Volume per atom of Al4Se3S (P3m1) as a function of strain along [11-20] under uniaxial stress

Problem: find the strain along [11-20] under uniaxial stress for which the volume per atom of Al4Se3S (P3m1) equals 22.656 Å³ within a tolerance of 0.009 Å³. Calculations use PET-OMAD-S+D3(BJ) in UPET 0.3.1. Consider only -1, -0.5, 0, +0.5 and +1 %, since runs at any other setting are not possible here.

Start with 0 %. The result is 22.628 Å³. The current result is too low. It is known that stretching a crystal usually gives it more volume. The search therefore moves to +1 %, which gives 22.723 Å³. From the last two runs, a linear estimate gives +0.29 %. The run at the nearest setting, +0.5 %, yields 22.671 Å³. Result. Between 0 % and +0.5 % there is no further setting, and the target 22.656 Å³ lies between their results. Neither is within the tolerance. The best available choice is +0.5 %, which gives 22.671 Å³. Interpolating linearly, the target corresponds to about +0.33 %.